Locating the strain along [001] under uniaxial stress at which Bi4AsIO4 (C2/m) attains a given uniaxial stress

The aim here is to find the strain along [001] under uniaxial stress for which Bi4AsIO4 (C2/m) has a uniaxial stress of 0.90 GPa, within 0.09 GPa, using SevenNet-0 calculations in SevenNet 0.13.0. Runs are limited to -1.5, -0.75, +0.75 and +1.5 %, and no intermediate settings are available.

A first calculation is made at −0.75 % and gives −0.48 GPa. So far the value is too low. It is known that more stretching needs more tensile stress. The search therefore moves to +1.5 %, which gives 0.85 GPa. The result is within the tolerance of the target value, so no further runs are needed.